**The Young's modulus of ZnCu (CsCl type) as a function of the pressure**

For ZnCu (CsCl type), the aim is a Young's modulus of 121 GPa, within 1 GPa, and the quantity to be varied is the pressure. The calculations were carried out at the PBEsol level in Quantum ESPRESSO. Calculations are, however, available only at 0, 2.5, 5 and 10 GPa, so the answer must be drawn from these settings alone.

Starting at 0 GPa, one obtains 108 GPa.

At the extreme setting tried first, the value came out too low. This leaves only the settings on one side of it, and of these 5 GPa is the next to be tried, yielding 121 GPa. As this is within the tolerance of the target, the search is complete, having required two runs in all.